At what biaxial strain in the (001) plane does the volume per atom of Al3GaIn2P2N4 (P1) come to 15.77 Å³, within 0.05 Å³? To answer this, we ran calculations with PBE in VASP at a sequence of settings. The set of settings we were able to run comprises 0, +1.2, +2.4 and +3.6 % and nothing else.

A first run at 0 % yielded 15.16 Å³. Since stretching a crystal usually gives it more volume, and the value found so far was too low, the search shifted to +2.4 %, where the result was 15.65 Å³. That step was in the right direction but fell short, and going on to +3.6 % gave 15.91 Å³. The settings +2.4 % and +3.6 % are neighbours, and the target of 15.77 Å³ lies between their results, yet both miss it by more than the tolerance allows. The closest result came from +2.4 %, at 15.65 Å³, and a linear interpolation suggests the target would be reached at about +3.0 %.

For reference, every run mentioned above is collected in the following table in the order it was carried out.

| strain (%) | volume per atom (Å³) |
|---|---|
| 0 | 15.16 |
| 2.4 | 15.65 |
| 3.6 | 15.91 |